## Search among crystals that contain strontium for a prescribed formation energy

Among 10 crystals that contain strontium, a crystal with a formation energy of -2.803 eV/atom, within 0.100 eV/atom, was sought. The formation energy was calculated for one candidate at a time with HSE06 in the unnamed code. The following table lists the known mean atomic mass of each candidate.

| candidate | mean atomic mass (u) |
|---|---|
| SrVO3 (cubic perovskite) | 37.3 |
| Sr4Ca2Li3Pt3 (P1) | 86.4 |
| SrIrGe3 (I4mm) | 99.5 |
| SrAgBiSe3 (P2_1/m) | 106.9 |
| Sr3Al2O6 (I4/mmm) | 37.5 |
| KSrHf2O6 (P4/mmm) | 58.0 |
| SrCuAgGe2 (I-4m2) | 80.9 |
| SrTaO3 (cubic perovskite) | 63.3 |
| BaSrAgSbO6 (I-4) | 55.1 |
| SrCa5Li3Pt3 (Cm) | 74.5 |

For crystals that contain strontium, earlier results indicate that the formation energy tends to be higher when the mean atomic mass is higher. This was used to select the next candidate.

The first candidate is SrCa5Li3Pt3, with a formation energy of -0.526 eV/atom.

Since the value exceeds the target, SrVO3 was taken next because of its lower mean atomic mass of 37.3 u. The result is -2.782 eV/atom.

The result matches the target of -2.803 eV/atom within the tolerance, so this is the crystal sought.